Finding the biaxial strain in the (001) plane at which InBN2 (P-4m2) reaches a set longitudinal speed of sound

Sought is the biaxial strain in the (001) plane that brings the longitudinal speed of sound of InBN2 (P-4m2) to 7.505 km/s, to within 0.009 km/s, as calculated with PBEsol in Quantum ESPRESSO. Runs can be done only at -1, -0.5, 0, +0.5 and +1 %.

A first calculation at 0 % yields 7.595 km/s. That is too high, and one run alone does not show which way to go, so a second run is made at +0.5 %. It gives 7.549 km/s. By a linear estimate from the last two runs, the target lies near +0.98 %. The closest setting available, +1 %, gives 7.499 km/s. This is within the tolerance, so the search ends here.